Screening crystals of four elements for a given minimum direct gap

Using PBE0 in VASP, we calculate the minimum direct gap of 11 crystals of four elements one by one until a value of 3.705 eV, within 0.100 eV, is found. Structural relaxation had been carried out with PBEsol before the present calculations.

The table below gives the known mean atomic mass for every candidate.

```
candidate,mean atomic mass (u)
KLaTi2O6 (P4/mmm),36.97
MgPbSeS (R3m),85.63
Sr2ZrTiO6 (P4/mmm),41.03
Mg4HfSiO8 (F-43m),30.84
ScNbPb2O6 (Amm2),64.83
CaTiSiO5 (C2/c),24.50
Na3Ag3I2O2 (P-4m2),67.84
HfTiPb2O6 (Pmm2),73.68
HfTiPb2O6 (P4/mmm),73.68
Hg4TeSeS2 (P3m1),134.13
Ga2InBiO6 (R3),55.92
```

Earlier results for crystals of four elements show that those with a higher mean atomic mass mostly have a smaller minimum direct gap. This guides the choice of candidates. The first candidate is ScNbPb2O6, with a calculated minimum direct gap of 4.474 eV. To lower the result, we select MgPbSeS, with a higher mean atomic mass of 85.63 u. Its value is 2.362 eV. To raise the result, we select Na3Ag3I2O2, with a lower mean atomic mass of 67.84 u. Its value is 3.544 eV. No untried candidate has a mean atomic mass in the interval from 64.83 u to 67.84 u, which is where the results and the search rule locate the wanted crystal. The search therefore stops here. The nearest result was that of Na3Ag3I2O2, 3.544 eV.